Determination of the pressure required for a target lattice parameter c in PbO2 (rutile)

The aim was to identify the pressure at which PbO2 (rutile) has a lattice parameter c of 3.4140 Å, within 0.0010 Å. To this end, MACE-MPA-0 calculations were carried out with MACE 0.3.16. Runs can be performed only at the settings 0, 1.5, 3 and 6 GPa, and no intermediate values are accessible.

At 0 GPa, a value of 3.4248 Å was obtained. The value obtained so far was too high. Since pressure usually shortens the lattice parameters, the search moved to 3 GPa, which gave 3.4113 Å. The runs at 0 GPa and 3 GPa lie on either side of the target. An intermediate setting, 1.5 GPa, was therefore used, and 3.4179 Å was obtained. Although the target of 3.4140 Å is bracketed by the results for the neighbouring settings 1.5 GPa and 3 GPa, both deviate from it by more than the tolerance. The best agreement is found for 3 GPa, with 3.4113 Å. By linear interpolation, the target would be reached at roughly 2.4 GPa.